We ask at which strain along [001] under uniaxial stress the volume per atom of Al2GaSb3 (I-4m2) reaches 29.763 Å³, within 0.009 Å³, and answer this with MACE-MPA-0 calculations in MACE. Runs are available at -1, -0.5, 0, +0.5 and +1 % and at no other settings.

Our first calculation was done at 0 %. It yields 29.855 Å³. The value so far is too high. Since stretching a crystal usually gives it more volume, the next run moved to -1 %, which gave 29.767 Å³. This is within the tolerance of the target value, so the search ends here after two runs.